The aim is to find which of 10 crystals that contain nickel has a density of 5.8 g/cm³, to within 0.1 g/cm³. The density is calculated with CHGNet 0.3.0 in the chgnet package, one candidate at a time.

Known values of mean atomic mass for the candidates are as follows.

| candidate | structure | mean atomic mass (u) |
|---|---|---|
| ScNiBi | half-Heusler | 104.21 |
| Al3Ni | R-3m | 34.91 |
| LaNi2Si | R-3m | 71.10 |
| Ca2Ni3O5 | Immm | 33.62 |
| YNi2B2C | I4/mmm | 39.99 |
| Mn2FeNi | P2/m | 56.10 |
| HfNiO3 | R-3 | 57.04 |
| La2AlNiO6 | P4/mmm | 45.95 |
| ZnCdNi4O8 | I-4m2 | 38.61 |
| Ti5NiSi2B | Amm2 | 40.56 |

In earlier results for crystals that contain nickel, a higher density was mostly found where the mean atomic mass was higher. This relation, limited to crystals that contain nickel, is used to select candidates.

1. The first candidate is Mn2FeNi, with a density of 8.7 g/cm³.
2. This is too high, so the next candidate has a lower mean atomic mass: Ca2Ni3O5, with 33.62 u. It gives 4.8 g/cm³.
3. A linear estimate based on the last two results puts the required mean atomic mass at about 39.38 u. The nearest candidate left is YNi2B2C, with 39.99 u, and the calculation gives 6.1 g/cm³.
4. Joining the last two results by a straight line gives a mean atomic mass of about 38.52 u for the target. ZnCdNi4O8, with 38.61 u, is the closest of those remaining and gives 5.8 g/cm³.

This is the crystal sought, as its value is close enough to 5.8 g/cm³.